The task is to find the biaxial strain in the (001) plane at which SrHF (half-Heusler) has a density of 3.851 g/cm³, within 0.007 g/cm³, using PET-OMAD-S+D3(BJ) calculations in UPET 0.3.1. Here the choice is restricted: a run can be set up at -1.5, -0.75, 0, +0.75 and +1.5 %, but nowhere else.

The first run, at 0 %, gives 3.836 g/cm³.

The result so far is too low, and physics points the way: stretching a crystal usually lowers its density. Moving accordingly to -0.75 % gives 3.869 g/cm³.

No available setting hits the target. Between the neighbouring settings -0.75 % and 0 %, the results bracket 3.851 g/cm³ without either being close enough. Of the pair, 0 % comes nearest, at 3.836 g/cm³. Drawing a straight line between the two results suggests the target would be met at about -0.34 %.